# Finding a target formation energy among crystals that contain mercury

The aim is to find, among 9 crystals that contain mercury, one with a formation energy of -0.1843 eV/atom, within 0.0100 eV/atom. Candidates are calculated one by one with r2SCAN in the unnamed code.

Each candidate's mean atomic mass is available in advance, as listed here.

| candidate | mean atomic mass (u) |
|---|---|
| LaAl3Hg (I4mm) | 84 |
| CuAgHgSnSe4 (I-4) | 101 |
| ZnHgSeS (Pmm2) | 94 |
| Cd3HgSe4 (R-3m) | 107 |
| Hg4Te3S (P-43m) | 152 |
| Cs2HgGeCl6 (Amm2) | 75 |
| Cd4HgTe4Se (R3m) | 124 |
| HgGeTeS (P4/mmm) | 108 |
| CdHg3Te4 (P-43m) | 153 |

In earlier results for crystals that contain mercury, the formation energy is mostly higher when the mean atomic mass is higher. This is used to choose the next candidate. Run 1 is Cd3HgSe4. Its formation energy is -0.5097 eV/atom. Since the value is below the target, a candidate with a higher mean atomic mass follows: Cd4HgTe4Se, at 124 u. Result: -0.5193 eV/atom. With Cd4HgTe4Se, the result went the wrong way, so the mean atomic mass is not all that counts. The search goes on from here. Since the value is below the target, a candidate with a higher mean atomic mass follows: Hg4Te3S, at 152 u. Result: -0.1830 eV/atom. The target value -0.1843 eV/atom is met by this crystal, and the search stops.